## Searching among crystals that contain iodine for a given electronic permittivity

Candidates from a set of 12 crystals that contain iodine are calculated in turn, with PBE+D3(BJ) in VASP 6.6.1, until one has an electronic permittivity within 0.1 of 4.5. The table lists the band gap of each candidate, taken from earlier calculations.

```
candidate    structure  band gap (eV)
Sb2IBrO2          P4mm           1.24
BaI2             P-62m           2.95
Be2PI             P3m1           1.53
PbI2         CdI2 type           2.18
LiIO4           I4_1/a           1.60
Li2ICl            P4mm           4.67
LuScI2O2          P4mm           2.08
BiSbI6              R3           2.13
YI3                R-3           2.62
MgI2            P6_3mc           3.37
Be2IBr3             Cm           4.85
AgI        zinc blende           1.34
```

Previous results for crystals that contain iodine relate the two properties. Those with a larger band gap mostly have a lower electronic permittivity, and this directs the choice. The search starts with LuScI2O2, which gives 5.5. The result exceeds the target. The next candidate should have a larger band gap, and YI3, at 2.62 eV, is chosen. It yields 4.6. The target was 4.5. This crystal meets it within the tolerance, so the search stops here.